The pressure is varied until the mean nearest-neighbour distance of AlSb (zinc blende), calculated with r2SCAN in VASP 6.6.1, lies within 0.003 Å of 2.653 Å. Calculations are available only at 0, 1.5, 3 and 4.5 GPa.

The first run, at 3 GPa, gives 2.635 Å. So far the result is too low, and pressure usually brings the atoms closer together. The search therefore continues with 1.5 GPa, giving 2.655 Å. This meets the target of 2.653 Å within the tolerance after two runs. Between the runs, exactly 2.653 Å corresponds to about 1.65 GPa.